# The biaxial strain in the (100) plane required for a chosen mean nearest-neighbour distance in Sr3SiO (Imma)

In this exercise, the biaxial strain in the (100) plane is varied until the mean nearest-neighbour distance of Sr3SiO (Imma) equals 2.6512 Å within 0.0010 Å. The values are calculated with PBEsol using VASP. The admissible settings for a run are -0.5, 0, +0.5 and +1 %. No other values can be treated.

At -0.5 %, the initial run gives 2.6401 Å. As the value found so far is too low and stretching a crystal usually moves its atoms apart, the search continues with 0 %. The result at this setting is 2.6470 Å. A straight line through the last two runs reaches the target at about +0.30 %. The nearest available setting is +0.5 %, which gives 2.6540 Å. The search ends without a suitable setting. The results for 0 % and +0.5 %, which are adjacent settings, lie on either side of 2.6512 Å, yet neither is within the tolerance. Of the two, +0.5 % comes closest, giving 2.6540 Å. Interpolating linearly between them, one would reach the target at about +0.30 %.